Target: an electron affinity of 4.668 eV within 0.100 eV, among 11 films with (11-20) faces. Each candidate is calculated in turn with PBEsol in GPAW. Below are the band gaps of all candidates, as calculated earlier.

```
candidate          crystal structure                    film  band gap (eV)
CuH(11-20)                  wurtzite                   7.1 Å           0.77
PbS(11-20)                 NiAs type                  12.2 Å           0.53
MgPbSeC(11-20)                   R3m                   3.9 Å           0.61
NaYSO(11-20)                    P3m1                   8.5 Å           2.80
CsK3Na2Br6(11-20)                  –  7 Å, Na at the surface           3.84
ZnGeAs2(11-20)                   R3m                   8.0 Å           0.20
Cd2AsBr(11-20)                  P3m1                   6.7 Å           1.11
GaInAs2(11-20)                  P3m1                   6.2 Å           0.83
Si2PbC3(11-20)                  P3m1                   9.9 Å           0.46
AlInAs2(11-20)                  P3m1                   8.3 Å           1.42
SiC(11-20)                  wurtzite         7.7 Å, H-capped           2.89
```

Among films with (11-20) faces, those with a larger band gap have mostly had a smaller electron affinity in earlier results, which guides the search.

1. Candidate 1 is CuH(11-20), with an electron affinity of 3.788 eV.
2. Below the target, so a smaller band gap is tried next. ZnGeAs2(11-20), at 0.20 eV, gives 4.679 eV.

Match found after two runs: this crystal meets 4.668 eV within tolerance.